The aim was to find which of 8 crystals of space group P-6m2 had a Fermi velocity of 6.48 ×10⁵ m/s, within 0.20 ×10⁵ m/s. The Fermi velocity was calculated for one candidate at a time with SCAN in GPAW 26.7.0.

The volume per atom of each candidate was known from earlier calculations and is listed below.

```
candidate  volume per atom (Å³)
TiMoN2                     9.80
NbRuGe                    15.15
ZrMoN2                    11.05
RuMoGe                    14.32
VRuGe                     13.81
AlAu2Sn                   20.08
TaRuGe                    15.02
HfMoN2                    10.82
```

The choice of candidates followed a trend seen in earlier results for crystals of space group P-6m2: where the volume per atom was larger, the Fermi velocity was mostly higher as well.

The search began with AlAu2Sn, which gave 11.42 ×10⁵ m/s. The result lay above the target. The next candidate, TaRuGe, had a smaller volume per atom (15.02 Å³) and gave 6.37 ×10⁵ m/s. This was the crystal sought, and the search for 6.48 ×10⁵ m/s ended after two runs.